Our task is to find the biaxial strain in the (001) plane at which ScInCo6N2 (P4/mmm) has a mean nearest-neighbour distance of 2.0363 Å, within 0.0020 Å. Calculations with PBEsol, run in VASP 6.6.1, will answer it. We can carry out runs at -3, -2, -1 and 0 % and at no other settings.

The search opens with a run at -3 %, which gives 2.0092 Å. So far the value is too low. Physics gives a clear hint here: stretching a crystal usually moves its atoms apart. Following that hint, we move to -2 % and obtain 2.0224 Å.

The last two points, joined by a straight line, reach the target at about -0.9 %. At -1 %, the nearest setting, the result is 2.0359 Å. The search is finished, since this value is close enough to 2.0363 Å. It took three runs.